This search covers 9 crystals of the CsCl type and looks for a formation energy of 0.204 eV/atom within 0.030 eV/atom, using revPBE as implemented in GPAW 26.7.0 for one candidate after another. The table below lists the mean atomic mass of each candidate, which is already known.

```
candidate  mean atomic mass (u)
AlFe                       41.4
AlNi                       42.8
VFe                        53.4
AlRu                       64.0
NbCu                       78.2
ZrCu                       77.4
TaCu                      122.2
CoSi                       43.5
TiFe                       51.9
```

To pick candidates we lean on earlier results for crystals of the CsCl type: those with a higher mean atomic mass mostly have a higher formation energy.

First up is AlRu, with a result of -0.620 eV/atom. Below target, so we go to TaCu, whose mean atomic mass is higher at 122.2 u. Result: 0.199 eV/atom. This is within the tolerance, so the search ends with this crystal after two runs.